## Selecting one of the crystals of three elements by its band gap

Among 15 crystals of three elements, we look for one with a band gap of 0.5 eV ± 0.1 eV. Candidates are calculated one by one with PBE+D3(BJ) in GPAW. Structure relaxation had been done beforehand with PBE. The mean atomic mass of each candidate is already known:

```
candidate	mean atomic mass (u)
Al3SbAs2 (Imm2)	58.76
Ag3Hg3Sn2 (Pmm2)	145.35
BeGeAs2 (I-42d)	57.87
AlGa5Sb6 (Cm)	92.18
Al5GaAs6 (Pmm2)	54.51
MgGa2O4 (Imma)	32.54
LuGaO3 (R3c)	58.54
AlInAs2 (P-4m2)	72.91
GaIn3O6 (R3)	51.02
Ga5InN6 (R3)	45.62
AlIn3Sb4 (Amm2)	107.31
Cu9Ag3Sn4 (Pm)	85.65
GaAlP2 (P-4m2)	39.66
Ba3Cd2Bi3 (P-4m2)	157.97
Al3BiO6 (R3)	38.59
```

Earlier results for crystals of three elements show that those with a higher mean atomic mass mostly have a smaller band gap. This guides the choice.

Al5GaAs6 is calculated first and gives 1.4 eV. To bring the value down, the next choice has a higher mean atomic mass: Cu9Ag3Sn4, with 85.65 u, giving 0.0 eV. By a linear estimate, the target corresponds to a mean atomic mass of about 74.53 u. The next candidate is AlInAs2, nearest at 72.91 u, which gives 0.4 eV. This crystal is the one that was looked for, so the search ends after three runs.